Problem: at which pressure does the lattice parameter a of YAs (rock salt) reach 5.6574 Å, within 0.0050 Å? Calculations with PBEsol in Quantum ESPRESSO answer this. Admissible settings: 0, 1.5, 3 and 4.5 GPa. No intermediate values can be computed.

At 0 GPa, the first run yields 5.7502 Å.

The last result is too high, and pressure usually shortens the lattice parameters. Accordingly, 3 GPa is tried next. It yields 5.6856 Å.

A straight line through the last two runs reaches the target at about 4.3 GPa. The nearest available setting is 4.5 GPa, which gives 5.6564 Å.

With 5.6564 Å at 4.5 GPa, the condition is fulfilled after three runs.